The biaxial strain in the (010) plane at which the maximum atomic spin moment of Co5Cu (P2/m) equals 1.596 μB, to within 0.006 μB, is found by calculations in VASP with TPSS. The geometries come from an earlier relaxation with PBEsol. Admissible settings: -3, -1.5, 0, +1.5 and +3 %. No intermediate values can be computed.

First run: 0 %, result 1.645 μB.

Since the value exceeds the target and one run gives no direction, the next run is at −3 %. The result is 1.593 μB.

This meets the target 1.596 μB within the tolerance. The search ends, having taken two runs.

An exact value of 1.596 μB corresponds, by interpolation, to about −2.83 %.